# Picking from crystals of three elements by minimum direct gap

Search among 13 crystals of three elements for a minimum direct gap of 3.1 eV, tolerance 0.1 eV. Each candidate run separately with PW91 in Quantum ESPRESSO. Volume per atom of the candidates, from earlier calculations:

| candidate | structure | volume per atom (Å³) |
|---|---|---|
| BaLiAs | P-6m2 | 27.236 |
| YNiBi | half-Heusler | 22.739 |
| Cd2SeS | P3m1 | 27.868 |
| Zn3SeS2 | P3m1 | 21.139 |
| PbTiO3 | P4mm | 13.995 |
| Mg2GeO4 | spinel | 10.374 |
| VCu3Se4 | P-43m | 22.186 |
| Zn2TeS | P3m1 | 24.640 |
| Al4GaP5 | I-4m2 | 20.903 |
| BaSnO3 | cubic perovskite | 14.575 |
| GaInP2 | P3m1 | 23.586 |
| SrTiO3 | cubic perovskite | 12.179 |
| InBN2 | P3m1 | 10.669 |

We pick using a trend seen before in crystals of three elements. Those with a larger volume per atom mostly have a smaller minimum direct gap. The trend is not assumed beyond crystals of three elements. First calculation, YNiBi: 0.4 eV. Under target, so smaller volume per atom next. Candidate Mg2GeO4, volume per atom 10.374 Å³. Result: 3.1 eV. So this crystal meets the target of 3.1 eV. Search finished after two runs.